I want to find which of 8 crystals that contain samarium has a maximum atomic spin moment of 5.57 μB, within 0.02 μB. I calculate the maximum atomic spin moment one candidate at a time with LDA in FLEUR MaX-R8.1. The geometries come from an earlier relaxation with PBEsol. Earlier calculations give the following density of states near the Fermi level for the candidates:

```
candidate                  DOS within 0.2 eV of the Fermi level (states/eV per atom)
SmNiO3 (cubic perovskite)                                                      1.822
SmO (rock salt)                                                                3.965
SmS (rock salt)                                                                4.636
SmInRh2Bi (I4mm)                                                               2.588
SmRuSi (P4/nmm)                                                                4.457
Sm2O3 (P-3m1)                                                                  3.107
SmCuSn (P6_3mc)                                                                3.932
SmMn2Si2 (I4/mmm)                                                              2.486
```

Earlier results for crystals that contain samarium show that those with a higher density of states near the Fermi level mostly have a larger maximum atomic spin moment. I use this to guide the choice.

My first calculation is for SmS. The result is 5.62 μB. To bring the value down I go to a lower density of states near the Fermi level: SmRuSi at 4.457 states/eV per atom gives 5.62 μB. Too high, so I move to a lower density of states near the Fermi level and pick SmO (3.965 states/eV per atom). The result is 5.58 μB. So this is the one, found after three runs.